**Finding the strain along [111] under uniaxial stress that gives SrGe2PbO6 (Fm-3m) a target density**

The task is to find the strain along [111] under uniaxial stress that gives SrGe2PbO6 (Fm-3m) a density of 7.853 g/cm³, to within 0.007 g/cm³. The runs use PBEsol in GPAW 26.7.0. Calculations are available only at the following settings: -1.5, -0.75, 0, +0.75 and +1.5 %.

The first run, at 0 %, gives 7.928 g/cm³. The value so far is too high. Since stretching a crystal usually lowers its density, the next run moves to +0.75 %, which gives 7.891 g/cm³. The last two runs, joined by a straight line, point to about +1.52 %. The run at +1.5 %, the nearest setting, gives 7.854 g/cm³. Here the result meets the tolerance, and the search ends.